Searching crystals that contain selenium for a given Debye temperature

The question is which of 15 crystals that contain selenium has a Debye temperature of 277.34 K, within 5.00 K. The Debye temperature is calculated with LDA in CP2K 2026.2, for one candidate at a time.

The table below lists the volume per atom of each candidate. These values come from earlier calculations.

```json
[
  {"candidate": "ZnInCuSe3", "structure": "Cm", "volume per atom (Å³)": 23.028},
  {"candidate": "ScSbTe2Se", "structure": "R3m", "volume per atom (Å³)": 27.401},
  {"candidate": "Hg5TeSe4", "structure": "I-4m2", "volume per atom (Å³)": 29.266},
  {"candidate": "SnPbSeS", "structure": "R3m", "volume per atom (Å³)": 25.036},
  {"candidate": "ZnCd3Se4", "structure": "Pm", "volume per atom (Å³)": 26.000},
  {"candidate": "Zn3HgSe2S2", "structure": "P3m1", "volume per atom (Å³)": 21.676},
  {"candidate": "Cd2TeSe", "structure": "Pmn2_1", "volume per atom (Å³)": 30.396},
  {"candidate": "Pb2SeS", "structure": "R-3m", "volume per atom (Å³)": 25.758},
  {"candidate": "Cd4Te3Se", "structure": "Amm2", "volume per atom (Å³)": 31.991},
  {"candidate": "Zn2TeSe", "structure": "P-4m2", "volume per atom (Å³)": 24.511},
  {"candidate": "Ge2TeSe", "structure": "P4/mmm", "volume per atom (Å³)": 23.322},
  {"candidate": "Cd3Se2S", "structure": "Immm", "volume per atom (Å³)": 21.092},
  {"candidate": "GaInSe2", "structure": "P4/mmm", "volume per atom (Å³)": 21.945},
  {"candidate": "YInAg2Se4", "structure": "I-4", "volume per atom (Å³)": 27.497},
  {"candidate": "NiSe", "structure": "zinc blende", "volume per atom (Å³)": 17.572}
]
```

The choice is guided by earlier results. For crystals that contain selenium, those with a larger volume per atom mostly show a lower Debye temperature.

1. The first candidate is Hg5TeSe4. Its Debye temperature comes out as 144.08 K.
2. This falls short of the target. The next crystal, Cd3Se2S, has a smaller volume per atom of 21.092 Å³. Its result is 276.38 K.

That matches the target. No further crystal needs to be checked.